## Finding the strain along [111] under uniaxial stress that gives InP (zinc blende) a target uniaxial stress

The question here is at which strain along [111] under uniaxial stress the uniaxial stress of InP (zinc blende) reaches 1.3 GPa, within 0.2 GPa, and we answer it with Vashishta calculations in LAMMPS. Only the settings -2.4, -1.2, +1.2 and +2.4 % are available for runs, so the search is limited to these.

A first run at +2.4 % comes out at 2.3 GPa. Our current value is too high. Physics points the way here: more stretching needs more tensile stress. Following that, we moved to +1.2 % and obtained 1.2 GPa.

This meets the tolerance, and the search is finished. An interpolation between the runs places the exact value of 1.3 GPa at about +1.31 %.